The aim was to find the biaxial strain in the (001) plane at which the volume per atom of NiSi (Pnma) reached 12.50 Å³, within 0.01 Å³. Calculations with PBE in VASP were used to answer this. The workflow allowed runs at 0, +0.8, +1.6 and +2.4 % and at no other settings.

The search began at +0.8 %, which gave 12.31 Å³. The run left the value too low. As stretching a crystal usually gives it more volume, the setting was moved to +1.6 %, and the result was 12.41 Å³. From the last two runs, a linear estimate placed the target near +2.32 %. The nearest available setting, +2.4 %, gave 12.50 Å³. The result lay close enough to the target of 12.50 Å³, so the search stopped here.